**Pressure as a control on the density of CdTe (zinc blende)**

Using r2SCAN in GPAW 26.7.0, we searched for the pressure giving a density of 6.002 g/cm³ for CdTe (zinc blende), to within 0.040 g/cm³. The search was limited to the settings for which runs were possible, namely 0, 1.5, 3 and 4.5 GPa.

At 3 GPa, the first result was 6.073 g/cm³. So far the value had been too high. As pressure raises the density, the search continued at 0 GPa, where the result was 5.702 g/cm³. With the target between the values at 0 GPa and 3 GPa, the next choice was 1.5 GPa. This gave 5.898 g/cm³. Between the neighbouring settings 1.5 GPa and 3 GPa the result passed the target of 6.002 g/cm³, but both values were outside the tolerance. We therefore recorded 3 GPa, whose value of 6.073 g/cm³ was closest, and noted that a straight line between the two results reached the target at about 2.4 GPa.